# Finding a target minimum direct gap among crystals of space group R3m

Which of 15 crystals of space group R3m has a minimum direct gap of 1.72 eV, within 0.08 eV? The minimum direct gap is calculated with HSEsol in VASP, one candidate at a time. Structures used here were relaxed beforehand with r2SCAN. Already known for every candidate is its mean atomic mass, given here.

\begin{tabular}{lr}
\hline
candidate & mean atomic mass (u) \\
\hline
Ga5SbAs2P2 & 68.22 \\
ZnHgTeSe & 118.14 \\
ZnAlAsS & 49.84 \\
GeTe & 100.11 \\
ZnBeTeS & 58.51 \\
Ga2O3 & 37.49 \\
IrHS2 & 64.34 \\
Na2Ti3Cl8 & 36.40 \\
ZnAlAsSe & 61.56 \\
Zn3Cd2Se2S3 & 67.51 \\
YSc2Al2N5 & 30.28 \\
Zn3CdHgS5 & 66.94 \\
Na2Hf3Cl8 & 66.54 \\
Al3In2P5 & 46.55 \\
AlHgAsSe & 95.37 \\
\hline
\end{tabular}

Guiding the choice is a trend from earlier results for crystals of space group R3m: those with a higher mean atomic mass mostly have a smaller minimum direct gap.

A first calculation, for Na2Hf3Cl8, returns 1.12 eV. That is too low, so a crystal with a lower mean atomic mass is next: Al3In2P5, whose mean atomic mass is 46.55 u. It gives 2.33 eV. Linear estimate: a mean atomic mass near 56.63 u. The closest remaining candidate is ZnBeTeS at 58.51 u, which yields 1.71 eV. The search ends here, after three runs: this crystal meets the target, 1.72 eV.